Candidates are taken from 10 crystals that contain lead and calculated one by one with UPET at the PET-MAD-S 1.6+D3(BJ) level, until one has a Young's modulus within 10.0 GPa of 45.7 GPa. Table: volume per atom per candidate, from earlier calculations.

```
candidate             volume per atom (Å³)
Si4GePbN8 (F-43m)                    9.427
Ba2TiPbO6 (Fm-3m)                   14.095
TiPbCl6 (R3)                        27.584
Ba2SnPbF8 (P4mm)                    17.167
BaPbF4 (P4/nmm)                     17.317
Cs2Pb2Br5Cl (I4/mmm)                40.244
SiGe2Pb3C6 (P31m)                   14.695
SiSn2PbO8 (Cmmm)                    11.269
SrPbI2F2 (R-3m)                     28.644
MgPb2Br6 (P-31m)                    32.010
```

Earlier results for crystals that contain lead show that those with a larger volume per atom mostly have a lower Young's modulus. This guides the choice of candidates.

For Si4GePbN8, the first candidate, the calculation gives 389.6 GPa. The result exceeds the target. The next choice, MgPb2Br6, has a larger volume per atom of 32.010 Å³ and gives 34.9 GPa. Fitting a straight line to the last two points gives a volume per atom of about 31.322 Å³. SrPbI2F2, at 28.644 Å³, is the nearest match left. It yields 20.4 GPa. The result for SrPbI2F2 moved away from the target, contrary to the rule of thumb. Volume per atom is therefore not the only factor. Since the value is below the target, TiPbCl6 is chosen for its smaller volume per atom (27.584 Å³). Result: 13.4 GPa. For TiPbCl6, the deviation from the target increased despite the trend in volume per atom. The rule of thumb does not hold in every case. Since the value is below the target, BaPbF4 is chosen for its smaller volume per atom (17.317 Å³). Result: 41.3 GPa. Search complete: this crystal meets 45.7 GPa.